## Search for the share of In replaced by Al that yields a target lattice parameter a in YIn3N4 (R-3m)

A target lattice parameter a of 3.06 Å for YIn3N4 (R-3m), within 0.02 Å, is approached by varying the share of In replaced by Al, with each run computed using PET-OMAD-S+D3(BJ) in UPET. No settings other than 0, 33.3, 50, 83.3 and 100 % were available for the calculations.

The first run, at 100 %, gives 3.01 Å. The value from the first run at an extreme setting was found to be too low, which left settings on one side only. 50 % was taken next and gave 3.16 Å. A straight line through the last two runs reaches the target at about 83 %. The nearest available setting, 83.3 %, gives 3.05 Å. The tolerance is therefore satisfied, and the search was completed after three runs.